### Searching crystals of four elements for a target formation energy

For 12 crystals of four elements, the question is which one has a formation energy of −2.825 eV/atom, give or take 0.100 eV/atom. The formation energy of each candidate is calculated in turn with PBE in VASP.

From earlier calculations, the candidates have the following values of the mean nearest-neighbour distance.

| candidate | structure | mean nearest-neighbour distance (Å) |
|---|---|---|
| Sc2AlGaS6 | R3 | 2.42 |
| Cs2Au2I3Br3 | Fmm2 | 2.88 |
| Zn3CdSe2S2 | P3m1 | 2.44 |
| Ba2SrZr3O9 | Amm2 | 2.25 |
| AlAuSeS | R3m | 2.59 |
| MnAlNiAg | P4mm | 2.57 |
| Ba2ZrVO6 | P4/mmm | 2.18 |
| ZnNiC2O6 | R-3 | 1.46 |
| YbTlSeS | R3m | 2.90 |
| La2AlPtSn2 | Imm2 | 2.88 |
| BaZr2SnO6 | Pmm2 | 2.17 |
| Hf2Nb2MoC5 | R-3m | 2.25 |

Within crystals of four elements, earlier results point to a higher formation energy for those with a larger mean nearest-neighbour distance, in most cases. This serves as a guide in the search. The search begins with Sc2AlGaS6, which gives −1.274 eV/atom. Too high. The search turns to BaZr2SnO6, whose mean nearest-neighbour distance of 2.17 Å is smaller, and finds −2.871 eV/atom. The search ends here, since this crystal meets the target of −2.825 eV/atom.